This section finds the biaxial strain in the (0001) plane giving GaSb (wurtzite) a maximum zone-centre phonon frequency without LO shift of 223.0 cm⁻¹, within 0.4 cm⁻¹, using r2SCAN calculations in GPAW. No runs are provided outside the set -1, -0.5, 0, +0.5 and +1 %.

The search starts at −0.5 %, which gives 228.7 cm⁻¹. Since the result exceeds the target and one run cannot show the trend, +0.5 % is tried next. Result: 224.2 cm⁻¹. From the last two points, a straight line predicts the target at about +0.77 %. Running at +1 %, the nearest available value, gives 223.2 cm⁻¹. This value meets the target within the tolerance, and the search is finished after three runs.